The question is at which strain along [001] under uniaxial stress the minimum direct gap of YNbO4 (P2_1) reaches 3.024 eV, within 0.006 eV. I answered it with calculations using PBE in CP2K 2026.2. All calculations start from structures already relaxed with PBEsol. The available runs are at 0, +0.75, +1.5 and +2.25 %, and computing at any other setting was not possible.

I began at 0 % and got 2.897 eV. With the first run at the end of the range already too low, the search could only move one way. Running +0.75 % gave 2.951 eV.

Drawing a straight line through the last two points puts the target near +1.76 %. At +1.5 %, the closest setting available, the result is 2.990 eV. Linearly, the last two runs point to about +2.15 %. I used +2.25 %, the nearest setting, and got 3.025 eV. With that, the target is met within tolerance and no further runs are needed.